Target: an in-plane stress of -0.931 GPa for Ga3InSbN3 (Cm), within 0.200 GPa. Setting varied: biaxial strain in the (001) plane. Each run is calculated with AM05 in SIESTA 5.4.2. The set of permitted settings is limited to -2.4, -1.2, +1.2 and +2.4 %.

A first calculation at +2.4 % gives 1.820 GPa. The result is too high, and because more stretching needs more tensile stress, the search moves to -1.2 %. This run gives -0.986 GPa. That lies within the tolerance, which ends the search.